A crystal with the wanted elastic constant C44 among crystals of space group R-3m that contain nitrogen

Goal: find which of 8 crystals of space group R-3m that contain nitrogen has an elastic constant C44 of 27.50 GPa, within 4.00 GPa. We calculate the elastic constant C44 one candidate at a time with PET-OMat-S in UPET.

Below, the table gives each candidate with its formation energy from earlier calculations.

```
candidate,formation energy (eV/atom)
ScAlN2,-1.54
Sc6InN7,-1.64
Y2Sc5N7,-1.88
YGaN2,-0.82
TiCdN2,-0.57
Sc5Ga2N7,-1.40
ZnSiN2,-0.37
Y2ScGaN4,-1.33
```

The choice follows a trend from earlier results: in crystals of space group R-3m that contain nitrogen, the formation energy and elastic constant C44 mostly move in opposite directions, so a higher formation energy points to a lower elastic constant C44.

We begin the search at Sc6InN7, which yields 114.84 GPa. Since the value is too high, we try TiCdN2, which has a higher formation energy (-0.57 eV/atom). Result: 25.26 GPa. That settles it. This crystal is the one sought, found after two runs.